Among 10 crystals of two elements, a crystal with a density of states near the Fermi level of 0.33 states/eV per atom, within 0.02 states/eV per atom, is sought. Calculations with vdW-DF-C09 in SIESTA 5.4.2 are carried out for one candidate after another. The crystal structures had been relaxed with PBE+D3(BJ) before these calculations. The mean atomic mass of each candidate is already known and is listed below.

<table>
<tr><th>candidate</th><th>mean atomic mass (u)</th></tr>
<tr><td>HfTe2 (CdI2 type)</td><td>145</td></tr>
<tr><td>NbSe2 (P6_3/mmc)</td><td>84</td></tr>
<tr><td>YTe3 (Cmcm)</td><td>118</td></tr>
<tr><td>NbS2 (P6_3/mmc)</td><td>52</td></tr>
<tr><td>NaS2 (CdI2 type)</td><td>29</td></tr>
<tr><td>HfTe2 (P6_3mc)</td><td>145</td></tr>
<tr><td>WS3 (ReO3 type)</td><td>70</td></tr>
<tr><td>TiTe2 (CdI2 type)</td><td>101</td></tr>
<tr><td>NaS2 (P6_3/mmc)</td><td>29</td></tr>
<tr><td>ZrTe2 (CdI2 type)</td><td>115</td></tr>
</table>

For crystals of two elements, earlier results indicate that the density of states near the Fermi level mostly falls as the mean atomic mass rises. Candidates were therefore chosen on this basis.

The search begins with HfTe2 (P6_3mc), which gives 0.30 states/eV per atom. The last value lies below the target. Moving to a lower mean atomic mass, YTe3 (118 u) is calculated, and 0.24 states/eV per atom is obtained. Against expectation, YTe3 gives a value further from the target. The mean atomic mass thus does not account for everything, and further candidates are calculated. Since the value is too low, a candidate with a lower mean atomic mass is chosen. ZrTe2 (115 u) gives 0.32 states/eV per atom. The target 0.33 states/eV per atom is thereby met, so this crystal was taken as the one looked for.